For a set of 13 crystals of space group P6_3/mmc, a candidate with a mean nearest-neighbour distance of 2.8002 Å, within 0.0300 Å, was sought. The calculations were performed with SevenNet 0.13.0 and SevenNet-0, one candidate at a time. The candidates are listed below together with their known mean atomic mass.

| candidate | mean atomic mass (u) |
|---|---|
| BaGeO3 | 51.59 |
| MgO | 20.15 |
| LiTaSe2 | 86.46 |
| TiAlO3 | 24.57 |
| Ti3Al3C5 | 25.87 |
| BaCuO3 | 49.77 |
| LiTaO2 | 54.97 |
| SrTiO3 | 36.70 |
| CaAgAs | 74.29 |
| RbF | 52.23 |
| LiHg3 | 152.18 |
| Zn4GaInO7 | 42.93 |
| CaAuAs | 103.99 |

Candidates were selected with the help of earlier results for crystals of space group P6_3/mmc, which show that a higher mean atomic mass mostly coincides with a larger mean nearest-neighbour distance.

1. Initially, MgO was calculated, and its mean nearest-neighbour distance was found to be 2.0328 Å.
2. Since the value fell short of the target, LiTaSe2, with a higher mean atomic mass of 86.46 u, was calculated next, yielding 2.6505 Å.
3. Fitting a straight line to the last two results pointed to a mean atomic mass of about 102.53 u. Next was CaAuAs, with 103.99 u, the nearest available. Result: 2.8011 Å.

This crystal matches the target of 2.8002 Å within the tolerance and was accordingly taken as the result of the search.